# Tuning the mean nearest-neighbour distance of AlCo2Si2 (P-3m1) through the thickness of a film with (0001) faces

The aim of this part of the work was to locate the thickness of a film with (0001) faces for which the mean nearest-neighbour distance of AlCo2Si2 (P-3m1) equals 2.3134 Å within a tolerance of 0.0020 Å. The calculations were carried out with PBE in VASP. Since runs are possible only at 4.6, 9.3, 13.9 and 18.5 Å, the answer is restricted to these values.

At 18.5 Å, the initial run gives 2.3067 Å. The opening run used an extreme setting and fell short of the target. This left settings on only one side to test, so 9.3 Å was tried next and yielded 2.3180 Å. The target therefore lies between the results at 9.3 Å and 18.5 Å, so the next calculation was made at 13.9 Å, between the two. It gives 2.3135 Å. The result is thus within the tolerance, and the search concluded after three runs in total.